Searching crystals that contain lithium for a target effective hole mass

We search 9 crystals that contain lithium for an effective hole mass of 1.63 mₑ within 0.04 mₑ, running AM05 in VASP for one candidate after another. Structure relaxation was done earlier, with r2SCAN.

Previous calculations provide the band gap of every candidate, as listed below.

| candidate | band gap (eV) |
|---|---|
| KLiNb2O6 (R3m) | 2.5 |
| NaLiNb2Se6 (Amm2) | 0.7 |
| LiCu7O4 (C2/m) | 0.9 |
| NaLiTa2Se6 (Amm2) | 1.0 |
| LiScAg2Cl6 (Fm-3m) | 1.6 |
| NaLiTaNbSe6 (Cm) | 0.8 |
| Li3SbS4 (I-43m) | 1.9 |
| NaLiTaNbSe6 (Amm2) | 0.8 |
| LiNbO3 (R3c) | 3.5 |

Previous results for crystals that contain lithium show band gap and effective hole mass rising together in most cases, with a larger band gap usually paired with a larger effective hole mass. This guides the selection.

We start with NaLiNb2Se6. Its effective hole mass comes out as 0.76 mₑ. That is too low, so a crystal with a larger band gap comes next: Li3SbS4, with a band gap of 1.9 eV. It gives 0.74 mₑ. Li3SbS4 goes against the rule of thumb: its result is further from the target, so other factors besides the band gap matter. Since the value is too low, we choose LiNbO3, whose band gap is larger at 3.5 eV. The result is 1.80 mₑ. That is too high, so a crystal with a smaller band gap comes next: KLiNb2O6, with a band gap of 2.5 eV. It gives 1.64 mₑ. It is the crystal that was looked for, found after four runs.